To find the biaxial strain in the (001) plane at which Hf3Nb2O10 (I4/mmm) attains a strain normal to the plane of -0.619 %, within 0.100 %, we performed a series of PBEsol calculations with VASP 6.6.1. Since runs are possible only at -2.4, -1.2, +1.2 and +2.4 %, the answer is restricted to these values.

At -1.2 %, the initial run gives 0.642 %. It is known that a crystal that is stretched in a plane usually gets thinner across it. As the current result was too high, this pointed to +1.2 % as the next setting, and the run there gave -0.617 %. This is close enough to the target of -0.619 % to fall within the tolerance, which ended the search.